**Biaxial strain in the (0001) plane needed to reach a target density in GaIn3Se2S2 (P3m1)**

We look for the biaxial strain in the (0001) plane at which the density of GaIn3Se2S2 (P3m1) equals 4.705 g/cm³, allowing a tolerance of 0.010 g/cm³. The answer comes from calculations with PET-MAD-S 1.6+D3(BJ) in UPET. For this question, results exist at 0, +1.5, +3 and +4.5 % only.

A first calculation at +3 % yields 4.787 g/cm³.

The value so far is too high. Since stretching a crystal usually lowers its density, the next setting to try is +4.5 %, which gives 4.706 g/cm³. This is close enough to 4.705 g/cm³ to stop, after two runs in total.